This section searches 9 crystals with the cubic Laves structure for a maximum zone-centre phonon frequency without LO shift of 148 cm⁻¹, with a tolerance of 10 cm⁻¹. Each candidate is calculated in turn with PBE using VASP 6.6.1. Earlier calculations give the volume per atom of each candidate, listed in the following table.

```
candidate  volume per atom (Å³)
Li2Pb                      21.2
HfAl2                      17.4
LaAl2                      22.5
TaV2                       15.1
LaSc2                      30.6
MgPt2                      17.6
YAl2                       20.3
CsZn2                      31.6
ScAl2                      18.2
```

For crystals with the cubic Laves structure, earlier results indicate that the volume per atom and the maximum zone-centre phonon frequency without LO shift mostly move in opposite directions: a larger volume per atom tends to accompany a smaller value of maximum zone-centre phonon frequency without LO shift. The choice of candidates follows this. The first candidate is Li2Pb, with a maximum zone-centre phonon frequency without LO shift of 448 cm⁻¹. Too high a value calls for a larger volume per atom, so CsZn2 (31.6 Å³) follows. It gives 83 cm⁻¹. From a linear estimate, the target corresponds to a volume per atom of about 29.7 Å³. The search continues with LaSc2, whose volume per atom of 30.6 Å³ is nearest, and obtains 153 cm⁻¹. This crystal matches the target 148 cm⁻¹, so the search stops here after three runs.